**Tuning the band gap of Ba3In2O6 (I4/mmm) by biaxial strain in the (100) plane**

The question is at which biaxial strain in the (100) plane the band gap of Ba3In2O6 (I4/mmm) reaches 0.966 eV, to within 0.005 eV. We answer it by calculation with LDA in SIESTA 5.4.2. Before these calculations, the structures had been relaxed with a different method, PBEsol. The calculations are limited to a fixed set of settings, namely -2.4, -1.6, -0.8 and 0 %, and no values in between are available.

At 0 %, the starting point, the result is 0.899 eV. The first run used a setting at one end of the available range, and its value came out too low. Only settings on one side remain, so the next run uses -1.6 %. It gives 0.968 eV. This result is within the tolerance, so the search is finished. Between the runs, by interpolation, precisely 0.966 eV corresponds to about -1.554 %.